The task is to find which of 11 films that contain carbon has a work function of 2.756 eV, within 0.050 eV. We calculate the work function one candidate at a time with PBEsol in Quantum ESPRESSO 7.5.

For each candidate, the mean nearest-neighbour distance is known from earlier calculations and appears in the following table.

```
candidate       crystal structure                     film  mean nearest-neighbour distance (Å)
Ti2C(11-20)                  R-3m                    4.6 Å                               2.0243
Ta2GaC(11-20)            P6_3/mmc                    6.2 Å                               2.2429
HfTa2C3(10-10)              P-3m1                    5.5 Å                               2.0349
TiTa2C3(10-10)              P-3m1                    8.1 Å                               2.0515
HfMoCN(11-20)                P3m1                    5.9 Å                               2.0658
ZrHfC2(110)                P4/mmm                    4.6 Å                               2.2033
GeSnPbC(11-20)               P3m1                    6.1 Å                               2.1911
Sr4AuAsC2(001)                  –  10 Å, As at the surface                               2.4715
Hf4CN2(100)                 I-4m2                    4.5 Å                               2.2114
ZrHfMo2C4(010)               C2/m                    7.9 Å                               2.1007
Ti2NbW3C6(010)               C2/m                   13.8 Å                               2.1184
```

Earlier results show a trend within films that contain carbon. A larger mean nearest-neighbour distance mostly comes with a smaller work function, which points to the next candidate.

First, ZrHfC2(110) yields 3.107 eV. The result exceeds the target. We move to a larger mean nearest-neighbour distance and take Ta2GaC(11-20) (2.2429 Å), which yields 3.870 eV. Ta2GaC(11-20) breaks the rule of thumb and moves the value away from the target. Other factors besides mean nearest-neighbour distance clearly matter, so the search proceeds. To bring the value down, we pick a crystal with a larger mean nearest-neighbour distance, Sr4AuAsC2(001) at 2.4715 Å. It gives 2.775 eV. That value meets the target, which identifies this crystal and ends the search.